### Screening crystals of three elements for a target longitudinal speed of sound

Using UPET 0.3.1 and PET-MAD-S 1.6, the longitudinal speed of sound of 10 crystals of three elements is calculated candidate by candidate until one reaches 3.499 km/s within 0.100 km/s.

Here are the candidates together with their mean nearest-neighbour distance, taken from earlier calculations.

| candidate | mean nearest-neighbour distance (Å) |
|---|---|
| RbTe2Se6 (R-3m) | 2.7296 |
| AlGa4Sb5 (R3m) | 2.6594 |
| TlCuTe2 (I-42d) | 2.6588 |
| Zn2BeS3 (P3m1) | 2.2145 |
| GePb3C2 (P2_1) | 2.3909 |
| Ga2TeS (R-3m) | 2.7392 |
| B3PN2 (I-4m2) | 1.6669 |
| Cu4I3Br (P-43m) | 2.5300 |
| TlGeI3 (Cmcm) | 3.1071 |
| TaMoC2 (R3m) | 2.0395 |

For crystals of three elements, a larger mean nearest-neighbour distance mostly goes with a lower longitudinal speed of sound, as earlier results show. We use this to choose.

A first calculation on TaMoC2 returns 5.463 km/s. To bring the value down, GePb3C2 is calculated (mean nearest-neighbour distance 2.3909 Å, larger): 3.526 km/s. Here we have found the crystal in question, and no further run is needed.